A wanted density of states at the Fermi level among films with (010) faces

Goal: a density of states at the Fermi level of 0.700 states/eV per atom, with a tolerance of 0.020 states/eV per atom. Candidates: 11 films with (010) faces. Method: PBE in the unnamed plane-wave code, one crystal per run.

Candidates and their mean nearest-neighbour distance, from earlier calculations:

| candidate | crystal structure | film | mean nearest-neighbour distance (Å) |
|---|---|---|---|
| CaZrSi2(010) | Amm2 | 6.1 Å | 2.6425 |
| Cu5Pt(010) | C2/m | 11.8 Å | 2.5594 |
| TiSi2(010) | Immm | 15.4 Å | 2.6291 |
| NiPtSiGe(010) | – | 12 Å, Pt at the surface | 2.3715 |
| NiPtSi2(010) | Pmn2_1 | 16.2 Å | 2.3533 |
| AlNi2As(010) | Pmn2_1 | 10.8 Å | 2.3627 |
| ZrNb2(010) | Fmmm | 19.7 Å | 2.8211 |
| Fe3Co2Pt(010) | Cmmm | 11.7 Å | 2.4945 |
| CaMgZr2Si4(010) | – | 8 Å, Mg at the surface | 2.6127 |
| Ni2PdPtSi2Ge2(010) | – | 12 Å, Pd at the surface | 2.3788 |
| Ni2PtRuSi2Ge2(010) | – | 12 Å, Ru at the surface | 2.3525 |

The choice rests on earlier results for films with (010) faces. There, the density of states at the Fermi level is mostly higher where the mean nearest-neighbour distance is larger.

To begin, Cu5Pt(010) was calculated. It gives 0.351 states/eV per atom.

Too low. A crystal with a larger mean nearest-neighbour distance comes next: CaZrSi2(010), at 2.6425 Å. It gives 0.703 states/eV per atom.

This is the crystal that was looked for.